# Choosing the pressure that gives Al3GaO6 (R3) its target band gap

Which pressure gives Al3GaO6 (R3) a band gap of 7.582 eV, within 0.030 eV? Runs with G0W0@PBE in VASP settle this. The crystal structures had previously been relaxed with PBEsol. We may carry out runs at 0, 4, 8 and 12 GPa and at no intermediate or additional settings.

At 0 GPa the result is 7.359 eV. Since the first run was already at an end of the range and came out too low, all remaining settings lie on one side. 8 GPa is next and gives 7.793 eV. A straight line through the last two runs reaches the target at about 4.1 GPa. The nearest available setting is 4 GPa, which gives 7.582 eV. The target of 7.582 eV is met at 4 GPa (7.582 eV), after three runs.